The task is to find the pressure at which Ca2N (R-3m) has a product of resistivity and mean free path of 30.112 ×10⁻¹⁶ Ω m². A deviation of 0.100 ×10⁻¹⁶ Ω m² is allowed. Each run is a calculation with PBEsol, done in VASP. The allowed settings are 0, 1, 2 and 3 GPa. We cannot run a calculation at any other setting.

We start at 0 GPa. The result is 31.506 ×10⁻¹⁶ Ω m². The first run used a setting at one end of the range, and its value is too high. Only settings on one side remain. The next run uses 1 GPa. It gives 30.688 ×10⁻¹⁶ Ω m². The last two runs define a straight line. On it, the target lies at roughly 1.7 GPa. The closest setting we can use is 2 GPa, which gives 30.046 ×10⁻¹⁶ Ω m². This is within the tolerance, so the search ends.